Among 8 crystals of space group I-42m, I looked for one with a formation energy of -1.46 eV/atom within 0.05 eV/atom, calculating the formation energy with PBEsol in Quantum ESPRESSO for one candidate at a time. The following table gives the previously calculated mean nearest-neighbour distance for each candidate.

```
candidate  mean nearest-neighbour distance (Å)
La2CrO6                                 1.9815
ZnAu2SnS4                               2.3900
Au3AsS4                                 2.3750
ZnAu2SiS4                               2.2579
AlIn3P4                                 2.4384
SrRu2PbO6                               2.0899
NbCu3S4                                 2.2661
ZnAu2GeS4                               2.3270
```

Within crystals of space group I-42m, earlier calculations show that the formation energy mostly rises together with the mean nearest-neighbour distance, such that a larger mean nearest-neighbour distance means a higher formation energy. The search followed this trend.

I started the search with La2CrO6, whose formation energy came out as -2.84 eV/atom. The result lies below the target, which calls for a larger mean nearest-neighbour distance. I took ZnAu2SiS4, at 2.2579 Å, and its calculation gave -0.34 eV/atom. Drawing a straight line through the two most recent points, I expect the target at a mean nearest-neighbour distance of roughly 2.1341 Å. I therefore calculated SrRu2PbO6, whose mean nearest-neighbour distance of 2.0899 Å is the closest left, and obtained -1.46 eV/atom. This matches the target of -1.46 eV/atom within the tolerance, so the search ended here after three runs.